Tuning of C (diamond) toward a target density by means of the strain along [001] under uniaxial stress

The strain along [001] under uniaxial stress at which the density of C (diamond) reaches 3.456 g/cm³, within 0.006 g/cm³, is determined from calculations with PBE in VASP. Runs can be carried out at 0, +1.5, +3 and +4.5 % and at no other settings.

The first calculation, at 0 %, gives 3.497 g/cm³.

It is known that stretching a crystal usually lowers its density. With the value so far too high, +3 % was therefore calculated next, giving 3.413 g/cm³.

The last two runs define a straight line that meets the target near +1.5 %. The closest setting that can be used is +1.5 %, which gives 3.455 g/cm³.

The result therefore agrees with the target of 3.456 g/cm³ within the tolerance, so no further runs were made. In total, three runs were required.

In the following table, every run described above is reported in the order of execution.

| strain (%) | density (g/cm³) |
|---|---|
| 0 | 3.497 |
| 3 | 3.413 |
| 1.5 | 3.455 |